The aim is a lattice parameter a of 5.5772 Å for CoPd3Si3Ge (Pm), within 0.0030 Å. The pressure required is searched for with PBE in SIESTA. Calculations are available for 0, 2, 4 and 8 GPa only.

The first calculation, at 0 GPa, results in 5.6401 Å. So far the value is too high. 4 GPa is tried next, since pressure usually shortens the lattice parameters. It gives 5.6011 Å. From the last two runs, a straight line suggests about 6.5 GPa. The closest setting available is 8 GPa, which yields 5.5767 Å. With this, the tolerance is satisfied. In total, three runs were made.